At which biaxial strain in the (010) plane does the strain normal to the plane of Au2PbP2 (Cmcm) reach 0.9 %, within 0.1 %? Calculations with PET-OMat-S in UPET answer the question. Calculations are available only at -1.5, -0.75, +0.75 and +1.5 %.

The search begins at -0.75 %, which gives 0.4 %. So far the value is too low. It is known that a crystal that is stretched in a plane usually gets thinner across it, and this points to -1.5 % as the next setting. The calculation there gives 0.9 %. The result is within the tolerance, and with that the search is complete after two runs.